This entry tracks a search for the pressure that brings the mean nearest-neighbour distance of Ni3B (Pnma) to 2.003 Å, within 0.001 Å, using optB88-vdW calculations in SIESTA. Bear in mind that we can only look at 0, 3, 6 and 12 GPa, since those are the settings for which runs can be done here.

The search begins at 0 GPa, which gives 2.029 Å. The value so far is too high. Since pressure usually brings the atoms closer together, the next setting to try is 3 GPa, which gives 2.020 Å. A straight line through the last two runs reaches the target at about 8.7 GPa. The nearest available setting is 6 GPa, which gives 2.014 Å. From the last two runs, a linear estimate places the target at about 11.5 GPa. At 12 GPa, the closest available setting, the result is 2.003 Å. That is close enough to the target of 2.003 Å, and the search ends.

The following table gathers the runs described above, listed in the sequence in which they were made.

| pressure (GPa) | mean nearest-neighbour distance (Å) |
|---|---|
| 0 | 2.029 |
| 3 | 2.020 |
| 6 | 2.014 |
| 12 | 2.003 |